## Tuning the minimum optical phonon frequency of TiTaNb2C4 (P2/m) through the strain along [010] under uniaxial stress

The question addressed by these r2SCAN calculations in the unnamed code is at which strain along [010] under uniaxial stress the minimum optical phonon frequency of TiTaNb2C4 (P2/m) equals 117 cm⁻¹, within a tolerance of 1 cm⁻¹. Only the settings 0, +1.2, +2.4 and +3.6 % were available for the runs.

The search begins at +2.4 %, with a result of 113 cm⁻¹.

The result falls short of the target, and one run is not enough to tell which way to go. At +1.2 %, the second run yields 117 cm⁻¹.

At +1.2 %, the calculation gives 117 cm⁻¹, which meets the target of 117 cm⁻¹. In total, two runs were needed.